For MoS2 (P6_3/mmc), the strain along [1-100] under uniaxial stress is sought at which the minimum direct gap comes to 1.80 eV, with a tolerance of 0.01 eV. Each run is an r2SCAN+D3(BJ) calculation in VASP. Calculations are available only at -3, -2, -1 and 0 %.

Beginning at 0 %, the calculation returns 1.75 eV.
A value that is too low at the extreme setting of the range leaves only one direction open. The search continued with -1 % and obtained 1.80 eV.
This satisfies the tolerance around the target 1.80 eV, and the search concludes after two runs.